We search for the biaxial strain in the (001) plane that brings the Poisson's ratio of K2Se (antifluorite) to 0.280. The tolerance is 0.002. All runs use PBEsol in Quantum ESPRESSO. Calculations can be done for 0, +1.2, +2.4 and +3.6 % and for no other setting.

At 0 %, the first run yields 0.290. The first run sat at the edge of the available settings. Its value came out too high. All remaining candidates lie on one side, and +1.2 % is next. It yields 0.279. This result meets the target. The search stops after two runs.